Which biaxial strain in the (001) plane gives Sn (I4_1/amd) a mean nearest-neighbour distance of 3.0801 Å? The tolerance is 0.0030 Å. Runs with PBEsol in VASP settle this. Runs are available only at the following settings: 0, +0.8, +1.6 and +2.4 %.

The first run, at 0 %, gives 3.0155 Å.

The result up to now is too low. The relevant fact is that stretching a crystal usually moves its atoms apart. This points toward +0.8 %. At +0.8 % the value is 3.0361 Å.

A straight line through the last two runs reaches the target at about +2.51 %. The nearest available setting is +2.4 %. It gives 3.0783 Å.

This is close enough to the target. No further runs are needed.